Searching tin-doped crystals for a target maximum gap near the Fermi level

The search covers 11 tin-doped crystals and seeks a maximum gap near the Fermi level of 0.59 eV, within 0.10 eV. The maximum gap near the Fermi level of each candidate is calculated separately with PBEsol in VASP 6.6.1. The following table reports the distance to the site's neighbours of each candidate from earlier calculations.

| candidate | crystal structure | defect | mean distance to neighbours (Å) |
|---|---|---|---|
| Ga2InP3 | P3m1 | Sn-doped, cell of 24 atoms | 2.5481 |
| AlN | wurtzite | Sn-doped, cell of 36 atoms | 2.1532 |
| Al3InSb4 | P-43m | Sn-doped, cell of 32 atoms | 2.6732 |
| LaTaO4 | Cmc2_1 | Sn-doped, cell of 24 atoms | 2.0555 |
| MoPO5 | P4/n | Sn-doped, cell of 28 atoms | 1.9308 |
| AlAs | wurtzite | Sn-doped, cell of 36 atoms | 2.6582 |
| Al3InAs4 | P-43m | Sn-doped, cell of 32 atoms | 2.6440 |
| Al2InP3 | Cm | Sn-doped, cell of 36 atoms | 2.5661 |
| InAlSb2 | P-4m2 | Sn-doped, cell of 32 atoms | 2.7074 |
| AlSb | zinc blende | Sn-doped, cell of 32 atoms | 2.6381 |
| Al3In3SbAs3P2 | P31m | Sn-doped, cell of 36 atoms | 2.6972 |

For tin-doped crystals, earlier results indicate that the distance to the site's neighbours and the maximum gap near the Fermi level mostly move in opposite directions: a larger distance to the site's neighbours tends to accompany a smaller value of maximum gap near the Fermi level. The choice of candidates follows this.

The search starts with Sn-doped Al3InAs4, whose maximum gap near the Fermi level comes out as 0.74 eV.

Too high a value calls for a larger distance to the site's neighbours, so Sn-doped Al3In3SbAs3P2 (2.6972 Å) follows. It gives 0.53 eV.

This crystal fulfils the condition, which concludes the search.